# Choice of pressure for a target volume per atom in InN (zinc blende)

Problem: at which pressure does the volume per atom of InN (zinc blende) reach 14.58 Å³, within 0.08 Å³? Calculations with MACE-MPA-0 in MACE 0.3.16 answer this. The calculations are restricted to the settings 0, 5, 10 and 15 GPa.

A first calculation at 0 GPa returns 16.21 Å³. With the value too high, the next setting is chosen on the side indicated by physics: pressure lowers the volume per atom. This gives 10 GPa, with the result 15.04 Å³.

A line through the last two points meets the target at about 13.9 GPa. The run at 15 GPa, the nearest setting, yields 14.61 Å³. The tolerance is met, so no further run is needed.

The following table gives all runs in chronological order.

```
pressure (GPa)  volume per atom (Å³)
0                              16.21
10                             15.04
15                             14.61
```